The density of states near the Fermi level of TaVN2 (P-6m2) as a function of thickness of a film with (11-20) faces, and where it meets the target

At what thickness of a film with (11-20) faces does the density of states near the Fermi level of TaVN2 (P-6m2) come to 0.65 states/eV per atom, within 0.01 states/eV per atom? Calculations with PBE in VASP 6.6.1 will settle this. It is worth stating the constraint explicitly: the only settings available for runs are 4.3, 5.7, 7.2 and 8.6 Å.

We begin at 4.3 Å and obtain 1.03 states/eV per atom. With the first run at one end of the range and its value too high, there is only one direction left to search. 5.7 Å comes next and yields 0.75 states/eV per atom. The last step went the right way but not far enough, so we go on to 7.2 Å. This gives 0.68 states/eV per atom. The step helped but fell short, so we push on to 8.6 Å, which yields 0.65 states/eV per atom. That lies within the tolerance of the target, so the search ends here.